Using Quantum ESPRESSO 7.5 with PBE, we locate the pressure at which LiFeF4 (I4_1/amd) reaches a volume per atom of 10.526 Å³ to within 0.060 Å³. The available settings are limited to 0, 2.5, 5 and 7.5 GPa.

The first run, at 0 GPa, gives 11.723 Å³. The current value is too high. Since pressure lowers the volume per atom, the next run uses 5 GPa and gives 10.819 Å³. The last two runs define a straight line that meets the target at about 6.6 GPa. We therefore calculate at 7.5 GPa, the nearest option, which gives 10.532 Å³. This lies within the tolerance of the target, and the search ends here.